The mean nearest-neighbour distance of crystals that contain nitrogen and the search for a wanted value

The task is to find one of 9 crystals that contain nitrogen whose mean nearest-neighbour distance is 2.098 Å, within 0.009 Å. The mean nearest-neighbour distance is obtained from calculations with PET-OMat-S in UPET, made for a single candidate at a time.

Each candidate's mean atomic mass is known beforehand, as the following table shows.

```
candidate   structure  mean atomic mass (u)
TiTaCrN3         P3m1                  53.8
Al5GaAs3N3       P3m1                  39.3
Al3B3PN5         P3m1                  17.9
CrFeCN           P3m1                  33.5
HfWN2O2            Pc                  70.4
Ta3CN2           Imm2                  97.1
Ga3P2N           Imm2                  47.5
Mn2GaNiN       P4/mmm                  50.5
Ta3MoN2          P3m1                 111.1
```

For crystals that contain nitrogen, earlier results suggest a simple guide: a higher mean atomic mass usually comes with a larger mean nearest-neighbour distance. The choice of candidates follows this rule.

The search starts with Ga3P2N, and the result is 2.124 Å. Being too high, this points towards a lower mean atomic mass. The candidate Al5GaAs3N3, with a mean atomic mass of 39.3 u, gives 2.097 Å. With this value inside the tolerance, the crystal in question has been found.